## Search over biaxial strain in the (0001) plane for a prescribed mean nearest-neighbour distance in NaBeSb (P6_3/mmc)

Target: a mean nearest-neighbour distance of 2.6797 Å (tolerance 0.0020 Å) for NaBeSb (P6_3/mmc), adjusted through the biaxial strain in the (0001) plane. Method: PBEsol, Quantum ESPRESSO. Within this data set, the setting takes the values -2.4, -1.6, -0.8 and 0 % only.

The first run, at -2.4 %, gives 2.6482 Å. The result is too low. The side of the next step is fixed by the fact that stretching a crystal usually moves its atoms apart, and the run at -1.6 % gave 2.6635 Å.

The last two results, connected by a straight line, meet the target at about -0.75 %. At -0.8 %, the closest available setting, the result is 2.6788 Å. This meets the target within the tolerance, so the search terminates.